The goal is a mean nearest-neighbour distance of 2.147 Å, within 0.001 Å, for ScInO3 (P3m1). The setting to adjust is the biaxial strain in the (11-20) plane, and each run uses MACE-MPA-0 in MACE 0.3.16. The settings that can be run are -2.4, -1.2, 0, +1.2 and +2.4 %, and nothing in between.

Starting at 0 %, the result is 2.140 Å. So far the result is too low, and it is known that stretching a crystal usually moves its atoms apart. The search therefore continues with +1.2 % and obtains 2.142 Å. Right direction, but not far enough yet. A run at +2.4 % gives 2.146 Å. Since this is within the tolerance, no further runs are needed. In total the search took three runs.